**Selection by effective hole mass among crystals that contain tellurium**

The effective hole mass of 8 crystals that contain tellurium is computed candidate by candidate at the MS2 level in VASP 6.6.1 until a value of 0.19 mₑ within 0.02 mₑ is obtained.

For each candidate, the band gap obtained in earlier calculations is summarised in the table below.

\begin{tabular}{lrr}
\hline
candidate & structure & band gap (eV) \\
\hline
ZnCdTe2 & P-4m2 & 1.2 \\
Cd5Te2Se2S & Imm2 & 0.8 \\
MgMnTeSe & Pmm2 & 1.9 \\
K3NaTe2O6 & P-3 & 3.7 \\
MgCdTeSe & Pmm2 & 1.6 \\
SrTe & rock salt & 2.1 \\
Cd4TeSeS2 & Cm & 0.8 \\
ZnTe & R3m & 1.6 \\
\hline
\end{tabular}

Candidates are selected on the basis that, for crystals that contain tellurium, earlier results mostly link a larger band gap with a larger effective hole mass. The search begins with MgCdTeSe, for which an effective hole mass of 0.35 mₑ is calculated. As the result is too high, ZnCdTe2 is calculated next, its band gap of 1.2 eV being smaller. It yields 0.20 mₑ. This crystal is therefore the one sought, and the search was ended after two runs.